**The mean nearest-neighbour distance of Hf5CuSn3 (P6_3/mcm) as a function of biaxial strain in the (0001) plane**

This section determines the biaxial strain in the (0001) plane at which the mean nearest-neighbour distance of Hf5CuSn3 (P6_3/mcm) reaches 2.830 Å, within 0.001 Å. The answer is obtained from SevenNet-0 calculations in SevenNet 0.13.0. The available runs are restricted to the settings -1, 0, +1 and +2 %.

A first calculation at 0 % gives 2.823 Å. It is known that stretching a crystal usually moves its atoms apart. With the present value too low, the appropriate next setting is +1 %, and it gives 2.830 Å. The result agrees with the target of 2.830 Å within the tolerance, so no further run is needed.